The aim is to find a crystal among 8 bismuth-doped crystals whose substitution energy is 3.30 eV, accurate to 0.10 eV. Candidates are run one at a time with PBEsol in the unnamed code. Earlier calculations give the following distances to the site's neighbours for the candidates.

```
candidate   crystal structure                      defect  mean distance to neighbours (Å)
Hf2SiC                 Pmn2_1  Bi-doped, cell of 32 atoms                           2.9609
SnPbTe2                  R-3m  Bi-doped, cell of 28 atoms                           3.1485
Re3MoTe4S4                R3m  Bi-doped, cell of 48 atoms                           2.7428
ZnGeAs2                 I-42d  Bi-doped, cell of 32 atoms                           2.7447
Sr2As                  I4/mmm  Bi-doped, cell of 30 atoms                           3.4489
Al2CuAgTe4                I-4  Bi-doped, cell of 32 atoms                           2.7023
Ca3GeO                   Imma  Bi-doped, cell of 30 atoms                           3.3817
TaNO                     C2/m  Bi-doped, cell of 48 atoms                           2.1935
```

Previous results for bismuth-doped crystals point to a trend: a larger distance to the site's neighbours mostly comes with a lower substitution energy. The search follows this trend.

1. Starting with Bi-doped Ca3GeO, the result is −0.14 eV.
2. The value falls short of the target, which points to a smaller distance to the site's neighbours. The next candidate is Bi-doped ZnGeAs2, with 2.7447 Å, giving 1.22 eV.
3. The result is too low. Choosing a smaller distance to the site's neighbours, we take Bi-doped Al2CuAgTe4, whose distance to the site's neighbours is 2.7023 Å, and get 1.56 eV.
4. Since the value is too low, a crystal with a smaller distance to the site's neighbours comes next. That is Bi-doped TaNO, at 2.1935 Å, and it yields 7.13 eV.

The results gathered so far, together with the search rule, narrow the distance to the site's neighbours of the wanted crystal to between 2.1935 Å and 2.7023 Å. As there are no untried candidates in that range, the search ends here. The closest we got was Bi-doped Al2CuAgTe4's value of 1.56 eV.